**The minimum direct gap of crystals of space group P2_1/c: locating a chosen value**

To find which of 10 crystals of space group P2_1/c reaches a minimum direct gap of 1.64 eV within 0.10 eV, calculations with r2SCAN in GPAW 26.7.0 are made candidate by candidate.

For every candidate the mean atomic mass is already known, as listed below.

| candidate | mean atomic mass (u) |
|---|---|
| ZrHfO4 | 56 |
| Ba2Bi2O5 | 86 |
| SnSiO4 | 35 |
| TlBS3 | 62 |
| NaCO2 | 17 |
| ZrGeO4 | 38 |
| KAuCl4 | 63 |
| ZnP2 | 42 |
| Na3YCl6 | 37 |
| Zn2SiSnO6 | 37 |

The choice is guided by earlier results for crystals of space group P2_1/c: in these, a higher mean atomic mass mostly comes with a smaller minimum direct gap. The search starts with TlBS3, which gives 2.14 eV. That is too high, so a crystal with a higher mean atomic mass comes next: KAuCl4, whose mean atomic mass is 63 u. It gives 1.62 eV. The crystal thus meets the target within the tolerance, and the search ended.